**Biaxial strain in the plane normal to [001] at which BeS (zinc blende) attains the wanted pressure**

Sought is the biaxial strain in the plane normal to [001] at which BeS (zinc blende) has a pressure of −1.7 GPa, within 0.1 GPa. Calculations with r2SCAN in the unnamed code are used. Calculations can be carried out only at +0.5, +1, +1.5 and +3 %.

The first run, at +0.5 %, gives −0.6 GPa. It is known that stretching a crystal lowers the pressure in it. With the current value too high, +1.5 % was therefore chosen next, and −1.7 GPa was obtained. The target of −1.7 GPa is thus met within the tolerance, and the search is concluded after two runs.